There are 9 crystals of space group C2/m that contain oxygen to choose from. We look for one with a density of 6.2 g/cm³, within 0.2 g/cm³, calculating one candidate at a time with MACE-MPA-0 in MACE 0.3.16. The table below lists the mean atomic masses of the candidates, which are already known.

```
candidate  mean atomic mass (u)
In3Ag5O4                   79.0
Li2AlGaO4                  21.8
ZrHf2TiO2                  88.0
MgCdSe2O8                  35.2
Sc2Ge2O7                   31.6
YAlSi2O7                   25.8
TaNbAl2O8                  38.0
Ba4NbInO8                  63.2
Bi4SbBrO4                 110.2
```

For crystals of space group C2/m that contain oxygen, previous results link the two properties. A higher mean atomic mass usually comes with a higher density. This guides the choice. We begin with MgCdSe2O8, which gives 4.2 g/cm³. The value lies below the target. A higher mean atomic mass is called for, and Ba4NbInO8, at 63.2 u, gives 6.1 g/cm³. This meets the target of 6.2 g/cm³ within the tolerance. The crystal sought has been found after two runs.